We search among 14 crystals that contain hafnium for one with a formation energy of -2.785 eV/atom within 0.090 eV/atom, computing one candidate after the other with r2SCAN+rVV10 in the unnamed plane-wave code.

For each candidate, the mean atomic mass is already known:

```json
[
  {"candidate": "Hf2SeS3", "structure": "P3m1", "mean atomic mass (u)": 88.7},
  {"candidate": "HfCdO3", "structure": "R-3", "mean atomic mass (u)": 67.8},
  {"candidate": "Hf6CoNi3Si6", "structure": "Cm", "mean atomic mass (u)": 92.2},
  {"candidate": "Hf3SnSe2S6", "structure": "C2/m", "mean atomic mass (u)": 83.7},
  {"candidate": "HfPd3", "structure": "R-3m", "mean atomic mass (u)": 124.4},
  {"candidate": "HfSnS4", "structure": "P2/m", "mean atomic mass (u)": 70.9},
  {"candidate": "HfTiO4", "structure": "Pmmn", "mean atomic mass (u)": 48.4},
  {"candidate": "Hf3Co2Si3", "structure": "Cmcm", "mean atomic mass (u)": 92.2},
  {"candidate": "Hf3N2O3", "structure": "Cmcm", "mean atomic mass (u)": 76.4},
  {"candidate": "HfTi2GeSe8", "structure": "Pmm2", "mean atomic mass (u)": 81.6},
  {"candidate": "La2HfPbO6", "structure": "R-3", "mean atomic mass (u)": 76.0},
  {"candidate": "HfNbW2N4", "structure": "P3m1", "mean atomic mass (u)": 86.9},
  {"candidate": "Hf2SeS3", "structure": "P-3m1", "mean atomic mass (u)": 88.7},
  {"candidate": "HfPdTe4", "structure": "P2/m", "mean atomic mass (u)": 132.6}
]
```

For crystals that contain hafnium, earlier results link a higher mean atomic mass mostly to a higher formation energy. We pick candidates with this in mind.

A first calculation for Hf3SnSe2S6 yields -1.444 eV/atom. Too high, so we turn to a lower mean atomic mass and pick HfTiO4 (48.4 u). The result is -3.503 eV/atom. A straight line through the last two results places the target at a mean atomic mass of about 60.7 u. Among the remaining candidates, HfCdO3 comes nearest, with 67.8 u, and gives -2.804 eV/atom. That matches the target -2.785 eV/atom within the tolerance, and the search stops at this crystal after three runs.